## Screening of crystals that contain cadmium by formation energy

Calculations with PBE in VASP were performed for one candidate at a time, in order to identify among 13 crystals that contain cadmium one whose formation energy is -0.52 eV/atom, within 0.03 eV/atom.

For each candidate, the mean nearest-neighbour distance is known from previous calculations and is shown in the table below.

| candidate | mean nearest-neighbour distance (Å) |
|---|---|
| Cd3Hg2Te5 (R3m) | 2.87 |
| ZnCdSeS (I2_12_12_1) | 2.46 |
| CdSnTeSe (P4/mmm) | 3.02 |
| Cd2PbSe2S (Imm2) | 2.66 |
| MgCdHg2Te3S (Pm) | 2.70 |
| MnCdO2 (R3m) | 2.08 |
| MnZnCd2O4 (Cm) | 2.06 |
| HfCd4SnO8 (P2/m) | 2.15 |
| AlInCdTe4 (I-4) | 2.72 |
| MgZn4Cd3Se8 (P3m1) | 2.53 |
| MnCd3O4 (Pm-3m) | 2.36 |
| ZnCd3HgTe4Se (C222) | 2.73 |
| Cd3PbTe2Se2 (R3m) | 2.97 |

In the search, use was made of the tendency, seen in earlier results for crystals that contain cadmium, of a larger mean nearest-neighbour distance to go mostly with a higher formation energy. The search was begun with MnCdO2, for which -1.15 eV/atom was obtained. Too low a result led to the choice of a crystal with a larger mean nearest-neighbour distance, namely MgZn4Cd3Se8 (2.53 Å), which yielded -0.72 eV/atom. According to a linear estimate, a mean nearest-neighbour distance of about 2.74 Å is required. The nearest candidate left is ZnCd3HgTe4Se, at 2.73 Å, which gave -0.42 eV/atom. The two most recent results, joined by a straight line, point to a mean nearest-neighbour distance of roughly 2.66 Å. Cd2PbSe2S, with 2.66 Å, is the nearest remaining candidate, and its calculation gave -0.53 eV/atom. Since the result corresponds to the target of -0.52 eV/atom, this crystal was taken as the one sought.